**Screening films that contain selenium for a target electron affinity**

Search among 10 films that contain selenium for an electron affinity of 3.7 eV, tolerance 0.1 eV. Method: HSE06@PBE in GPAW, one candidate per run. The input structures had already been relaxed using r2SCAN. The table lists the band gap for each candidate, from earlier calculations.

```
candidate          crystal structure    film  band gap (eV)
Cd3Te2Se(010)                   Imm2  13.5 Å          1.734
Cd3Se2S(100)                    Imm2   6.5 Å          2.374
Ge2SnTe2Se(11-20)               P3m1   8.4 Å          1.137
ZnCdSe2(11-20)                  P3m1   6.2 Å          2.785
PtSnSe(001)                    P2_13   6.4 Å          1.066
Cs2Se(001)                      Pnma  10.7 Å          2.312
Mg2SeS(100)                     Pmmn   5.6 Å          1.385
LiGaSe2(110)                   I-42d   6.2 Å          3.331
Cd2SeS(10-10)                 P6_3mc   7.3 Å          1.881
Zn3SeS2(010)                    Imm2   5.8 Å          3.094
```

Earlier results on films that contain selenium are used here. In that group, the electron affinity is mostly smaller where the band gap is larger.

We start with Zn3SeS2(010). Result: 3.3 eV.

Too low. Next is a crystal with a smaller band gap: ZnCdSe2(11-20), at 2.785 eV. It gives 3.7 eV.

This is the crystal that was looked for. The search ends after two runs.